Which of 10 crystals that contain aluminium has a volume per atom of 27.307 Å³, within 0.500 Å³? Candidates are calculated one at a time with revPBE+D3(BJ) in CP2K 2026.2.

Each candidate is listed with its known mean atomic mass:

| candidate | mean atomic mass (u) |
|---|---|
| AlIn2AsP2 (Cm) | 65.58 |
| Al2O3 (C2/m) | 20.39 |
| RbKAl2Ge2O8 (P3) | 32.27 |
| AlGaIn2O6 (P-6m2) | 42.23 |
| AlIn2P2N (Imm2) | 55.43 |
| Al2BiP (R-3m) | 73.48 |
| AlBSb2 (P-4m2) | 70.33 |
| AlInO3 (R32) | 37.96 |
| Ba3Ca3AlBiO2 (P-4m2) | 80.02 |
| AlInS3 (P6_3/mmc) | 47.60 |

Among crystals that contain aluminium, earlier results show that a higher mean atomic mass mostly goes with a larger volume per atom. This guides the choice of candidates.

Run 1: AlIn2P2N, giving 19.374 Å³. Since the value is too low, the next candidate is Ba3Ca3AlBiO2, whose mean atomic mass is higher (80.02 u). Result: 27.552 Å³. This crystal is the match, found after two runs.